### How the strain along [100] under uniaxial stress can be chosen to give Ga3In2Sb5 (Imm2) a set volume per atom

Our aim is to find the strain along [100] under uniaxial stress at which Ga3In2Sb5 (Imm2) has a volume per atom of 30.324 Å³, within 0.030 Å³. To this end we carry out a series of PBEsol calculations in VASP. The calculations, however, can be carried out only at -3.6, -2.4, -1.2 and 0 %, so any answer has to come from among these settings.

Our first run is made at 0 % and returns 30.885 Å³. To correct a value that is too high, we use the fact that stretching a crystal usually gives it more volume. It points to -1.2 % as the next setting, for which we find 30.698 Å³. The straight line through the two most recent runs crosses the target at about -3.6 %. Taking the closest available setting, -3.6 %, we find 30.330 Å³. This meets the target of 30.324 Å³ within the tolerance, which brings the search to an end.